Calculations with PBE in GPAW are used to find the biaxial strain in the (001) plane that gives ScInN2 (P-4m2) a band gap of 1.367 eV, with a tolerance of 0.006 eV. The crystal structures had been relaxed with PBEsol before these calculations. Runs are available at -2, -1, 0, +1 and +2 % and at no intermediate or further settings.

Starting at 0 %, the calculated value is 1.315 eV. The result is too low. A second run at +1 % is needed to see the direction of the change and gives 1.342 eV. From the last two runs, a linear estimate gives roughly +1.9 %. The next run is therefore at +2 %, the nearest possible setting, and gives 1.368 eV. The result is within the tolerance, which ends the search. In total, three runs were needed.